# Exercise: setting the lattice parameter a of In2O3 (R-3c) by changing the share of In replaced by Ti

Using SevenNet-0 in SevenNet, we search for the share of In replaced by Ti at which the lattice parameter a of In2O3 (R-3c) equals 5.096 Å within 0.020 Å. Keep in mind that runs exist for 0, 25, 50, 75 and 100 % only.

Starting at 0 %, we obtain 5.580 Å. Our first run sat at the end of the range of settings, and its value came out too high. Only settings on one side remain, so we try 50 % next, which gives 5.426 Å. We are closer now, but still short of the target. Going further to 75 % gives 5.297 Å. The last step went the right way but not far enough, so we go on to 100 %. It gives 5.095 Å. We are within the tolerance now, so the search stops here after four runs.